The target is a band gap of 0.38 eV for Cd4Te3Se (P-43m). A deviation of up to 0.01 eV is acceptable. We change the shear strain between [001] and [110] and calculate with PBEsol in GPAW. Only the following settings can be chosen for a run: 0, +1.8, +3.6 and +5.4 %.

We begin at 0 %. The first run gives 0.50 eV. The first run sat at one end of the range of settings, and its result came out too high. That leaves settings on one side only. The next run, at +3.6 %, gives 0.42 eV. A linear estimate from the last two runs points to about +5.4 %. We cannot use that exact value. The closest setting is +5.4 %, and it gives 0.38 eV. The result is close enough to the target of 0.38 eV. We can stop the search now.

For reference, the following table collects all the runs in the order we made them.

<table>
<tr><th>strain (%)</th><th>band gap (eV)</th></tr>
<tr><td>0</td><td>0.50</td></tr>
<tr><td>3.6</td><td>0.42</td></tr>
<tr><td>5.4</td><td>0.38</td></tr>
</table>